Which of 9 sheets that contain sulfur has an ionisation energy of 5.492 eV, to within 0.030 eV? The ionisation energy is calculated for one candidate at a time, with LDA in ABINIT 10.8.3. The geometries come from an earlier relaxation with PBE+D3(BJ).

The table below lists the band gap of every candidate, taken from earlier calculations.

| candidate | form | band gap (eV) |
|---|---|---|
| GaS | 3 layers | 1.64 |
| MoS2 | 4 layers | 0.86 |
| WMoS4 | single layer | 1.78 |
| WSeS | 2 layers | 1.31 |
| WMo2S6 | single layer | 1.71 |
| WS2 | 3 layers | 1.07 |
| PtSnS4 | 3 layers | 0.97 |
| SnS2 | single layer | 1.38 |
| GeS2 | 3 layers | 0.96 |

Among sheets that contain sulfur, a larger band gap has mostly gone with a higher ionisation energy in earlier results. This helps us decide which candidate to try.

The first candidate is PtSnS4, whose ionisation energy comes out at 6.144 eV.

Too high. A smaller band gap should help, so MoS2 is next, with a band gap of 0.86 eV. It gives 5.478 eV.

This crystal meets the requirement, so no further candidates need to be checked.